To find which of 9 crystals that contain calcium reaches a maximum zone-centre phonon frequency without LO shift of 286 cm⁻¹ within 10 cm⁻¹, calculations with r2SCAN+D4 in the unnamed code are made candidate by candidate. Listed below is the mean nearest-neighbour distance of each candidate, taken from earlier calculations.

```
candidate        mean nearest-neighbour distance (Å)
CaCl2 (Pnnm)                                  2.7344
CaBr2 (Pnnm)                                  2.8866
CaO (rock salt)                               2.3920
CaF2 (Pnnm)                                   2.2417
Ca2CdO3 (P-3m1)                               2.3655
Ca2ZnO3 (P-3m1)                               2.2778
CaF2 (fluorite)                               2.3508
Ca2MgO3 (P-3m1)                               2.2787
SrCa2O3 (Immm)                                2.3258
```

Among crystals that contain calcium, a larger mean nearest-neighbour distance has mostly gone with a lower maximum zone-centre phonon frequency without LO shift in earlier results, and this guides the search.

The first candidate is Ca2ZnO3, and its maximum zone-centre phonon frequency without LO shift comes out as 538 cm⁻¹.

With the result above the target, CaCl2 is chosen for its larger mean nearest-neighbour distance of 2.7344 Å. It gives 254 cm⁻¹.

That is too low, so a crystal with a smaller mean nearest-neighbour distance comes next: CaO, whose mean nearest-neighbour distance is 2.3920 Å. It gives 287 cm⁻¹.

Since this is within the tolerance of the target value, this crystal is the one that was looked for, found after three runs.